# Finding the thickness of a film with (0001) faces that gives NiSi2 (CdI2 type) a target mean nearest-neighbour distance

We want the thickness of a film with (0001) faces at which NiSi2 (CdI2 type) has a mean nearest-neighbour distance of 2.398 Å, give or take 0.003 Å. The runs below use PBE in CP2K 2026.2. Only the following settings are available for the runs: 5.3, 10.6, 15.9 and 21.2 Å.

I started at 15.9 Å, which gives 2.390 Å.

This falls short of the target. To find out which way to move, the next run is at 5.3 Å, and it comes out at 2.451 Å.

The results at 5.3 Å and 15.9 Å fall on either side of the target. A run at 10.6 Å, between the two, gives 2.399 Å.

That meets the target within the tolerance, and the search ends here.